The question here is which of 14 crystals that contain sodium reaches a band gap of 5.603 eV, give or take 0.200 eV. We calculated the band gap one candidate at a time, using PBEsol in the unnamed plane-wave code.

For each candidate, the mean nearest-neighbour distance is known from previous calculations:

| candidate | mean nearest-neighbour distance (Å) |
|---|---|
| Na5LiC6 (Imm2) | 1.89 |
| Na3ScAs2 (Cmmm) | 2.76 |
| Na2SrCdSb2 (Pmc2_1) | 3.07 |
| NaNbO3 (R-3) | 1.99 |
| NaH3SO5 (Cc) | 1.33 |
| Na4Ag3AuTe2Se2 (Fmm2) | 2.87 |
| NaIn2 (P6_3/mmc) | 3.04 |
| CsNa3S2 (C2/m) | 2.85 |
| Na2LiCuS2 (P-6m2) | 2.51 |
| CsNaOs4O12 (I-4m2) | 2.02 |
| Na3Sn (I4/mmm) | 3.38 |
| NaAl3Ag2O6 (C2/m) | 2.07 |
| NaCr3N (P-4m2) | 2.14 |
| NaYSe2 (R-3m) | 2.88 |

For crystals that contain sodium, a larger mean nearest-neighbour distance usually goes along with a smaller band gap, based on earlier results. This helped us choose the next candidate.

First we calculated CsNaOs4O12: 0.000 eV. The value is below the target, so we picked NaH3SO5, which has a smaller mean nearest-neighbour distance (1.33 Å). Its result is 5.583 eV. This crystal fits the target of 5.603 eV, and the search ends after two runs.